### Finding the strain along [100] under uniaxial stress at which Zr2TiSiO8 (Cmmm) reaches a target volume per atom

We want to know at which strain along [100] under uniaxial stress the volume per atom of Zr2TiSiO8 (Cmmm) comes to 11.11 Å³, allowing 0.01 Å³ either way. PBE calculations in VASP will tell us. Keep in mind that runs exist for -3, -2, -1 and 0 % only.

Starting at -3 %, we obtain 10.99 Å³.

So far the value is too low. Since stretching a crystal usually gives it more volume, the next run uses -2 %, which gives 11.05 Å³.

A linear estimate based on the last two runs points to about -1.0 %. We take the nearest available setting, -1 %, which gives 11.11 Å³.

That meets the target of 11.11 Å³ within the tolerance, and the search ends.